Target: a Young's modulus of 89.87 GPa, within 8.00 GPa. Candidates: 14 crystals that contain indium. Each is calculated in turn with PET-MAD-S 1.6 in UPET 0.3.1. Known values of the volume per atom from earlier calculations are listed for all candidates.

```
candidate,structure,volume per atom (Å³)
ZnAlInS4,R3m,20.4
Ga3InSb4,Pm,30.4
Al2GaIn2N5,Cm,12.5
AlIn2Sb3,P-3m1,26.5
Al2Ga3InN6,P31m,11.6
In5As3P2,Imm2,27.3
Zn2Ga3InTe8,C2,31.4
AlInSbP,Pm,27.3
GaIn2P3,I-4m2,23.8
Al8GaInSb10,Cm,30.0
Al2In3Sb3As2,R3m,29.9
AlIn5AsPN4,Cm,17.7
Ga5InSb6,P3m1,29.9
Sc6AlIn3N10,Pm,11.4
```

Earlier results cover crystals that contain indium. Within this group, the Young's modulus is mostly lower when the volume per atom is larger. This trend guides the next choice.

First, Al8GaInSb10 is tried. Its Young's modulus is 66.06 GPa.

The value lies below the target. So the next candidate should have a smaller volume per atom. In5As3P2 is chosen, at 27.3 Å³. Its result is 68.88 GPa.

The result falls short. The search moves to a smaller volume per atom. The candidate is AlIn2Sb3, at 26.5 Å³. The result is 63.83 GPa.

With AlIn2Sb3, the value moved the wrong way. So the volume per atom alone does not decide the outcome. Since the value is too low, GaIn2P3 follows. Its volume per atom of 23.8 Å³ is smaller. The calculation gives 94.65 GPa.

This is the crystal looked for. The search concludes.